To find the crystal among 13 crystals of space group I4mm whose transverse speed of sound is 1.6 km/s, within 0.1 km/s, the candidates were calculated one by one with SevenNet at the SevenNet-0 level.

The mean nearest-neighbour distance of each candidate is already known from earlier calculations and is listed in the table below.

```
candidate   mean nearest-neighbour distance (Å)
La4SnPb3O4                               2.6478
WSiGe                                    2.6593
Sr3ZrRuO7                                2.1663
In2Ni3Ag                                 2.5504
La4BiSb                                  3.3250
ScIrSi3                                  2.4634
LaAl3Hg                                  2.7879
ZrTiVN3                                  2.0800
SrTi2PbO6                                2.0275
AlGaInN3                                 2.0127
Th4SeS3O4                                2.6154
BaAl2AuGe                                2.7592
Sr3ZrOsO7                                2.1731
```

For crystals of space group I4mm, earlier results indicate that a larger mean nearest-neighbour distance usually goes together with a lower transverse speed of sound. This helped in deciding which candidate to try.

The first calculation was done for LaAl3Hg, and the result is 1.4 km/s. This is too low, so the next candidate should have a smaller mean nearest-neighbour distance: WSiGe, with a mean nearest-neighbour distance of 2.6593 Å, which gives 2.3 km/s. From a linear estimate based on the last two results, the target lies at a mean nearest-neighbour distance of about 2.7593 Å. I therefore chose BaAl2AuGe, the nearest remaining candidate with 2.7592 Å, which gives 1.6 km/s. That is within the tolerance, which identifies this crystal as the one being searched for.